## Finding the pressure at which Ir (fcc) has the lattice parameter a we want

Take Ir (fcc). We change its pressure until the lattice parameter a is 3.854 Å, within 0.003 Å. The calculations are PBE, done in SIESTA 5.4.2. Nothing between the listed points is computed. The available settings are 0, 5, 10 and 15 GPa.

Start with 10 GPa. The value comes out at 3.840 Å. The value came out too low. What we know is that pressure usually shortens the lattice parameters. So 0 GPa is the sensible next step. It gives 3.875 Å. Use the last two points for a linear estimate. That gives about 6.0 GPa. The available setting nearest to it is 5 GPa, with 3.856 Å. This is close enough to 3.854 Å. We are done, after three runs.